Which of 12 point defects in crystals that contain oxygen has a change in volume per atom of 5.2 %, within 0.2 %? Candidates are calculated one at a time with r2SCAN+rVV10 using the unnamed plane-wave code. The following values of the distance to the site's neighbours were calculated earlier. There is one per candidate.

```
candidate	crystal structure	defect	mean distance to neighbours (Å)
ZnSnO3	R-3	Ta-doped, cell of 40 atoms	2.01
LiNbO3	R3c	12.5% K	2.49
Mg2SiO4	P-3m1	In-doped, cell of 42 atoms	2.03
CaWO4	I4_1/a	Bi-doped, cell of 48 atoms	2.44
NbVO5	Cm	Hf-doped, cell of 28 atoms	2.05
AlGaIn2O6	R3	Hg-doped, cell of 40 atoms	2.23
PbTiO3	P4mm	As-doped, cell of 30 atoms	2.39
Ti2O	CdI2 type	5.56% N	2.09
NiO	rock salt	12.5% Au	2.30
La2MgMnO6	R-3	Cu-doped, cell of 40 atoms	2.02
Mg3Zn2O5	I4/mmm	In-doped, cell of 50 atoms	2.17
Zr2HfTiO8	C222	25% V	1.97
```

The choice of candidate relies on earlier results for point defects in crystals that contain oxygen. In those results, the change in volume per atom is mostly larger where the distance to the site's neighbours is larger.

1. First, Hg-doped AlGaIn2O6 is calculated. It gives 3.4 %.
2. This is too low. So a crystal with a larger distance to the site's neighbours is next: NiO with 12.5% Au, with 2.30 Å. It gives 5.1 %.

This crystal meets the target. No further candidates were checked.